## TiTaN2 (P4/mmm): finding the biaxial strain in the (001) plane that gives the wanted volume per atom

To find the biaxial strain in the (001) plane at which the volume per atom of TiTaN2 (P4/mmm) comes to 9.78 Å³ (within 0.02 Å³), I ran LDA calculations in VASP. The available runs are at 0, +0.8, +1.6 and +2.4 %, and computing at any other setting was not possible.

First try: +0.8 %, which gives 9.92 Å³.

The value so far is too high. Since stretching a crystal usually gives it more volume, the next setting to try is 0 %, which gave 9.78 Å³.

With that, the target is met within tolerance and no further runs are needed.